Aim: find the pressure at which MgCd2SnO4 (P4mm) has a change in volume per atom of -10.4 %, within 0.4 %. Calculations with PBE in the unnamed plane-wave code. Settings that can be run are limited to 2.5, 5, 7.5 and 10 GPa.

First run at 2.5 GPa: -6.5 %.

The starting setting was the end of the available range, and its value was too high. The search can move in one direction only. Next: 7.5 GPa, giving -13.2 %.

A straight line through the last two runs reaches the target at about 5.4 GPa. Nearest available setting 5 GPa: -10.3 %.

The target was -10.4 %, and this result is within tolerance. Done.